Which biaxial strain in the (110) plane puts the density of LiCl (rock salt) where I want it

I am searching for the biaxial strain in the (110) plane that brings the density of LiCl (rock salt) to 2.229 g/cm³, within 0.006 g/cm³. Each run is a PBEsol calculation in Quantum ESPRESSO. My runs have to be done at one of -2, -1, 0, +1 and +2 %.

At 0 % the result is 2.169 g/cm³. So far the result is too low. I know that stretching a crystal usually lowers its density, so the next setting to try was -2 %. It gave 2.231 g/cm³. This is within tolerance, so the search ends after two runs.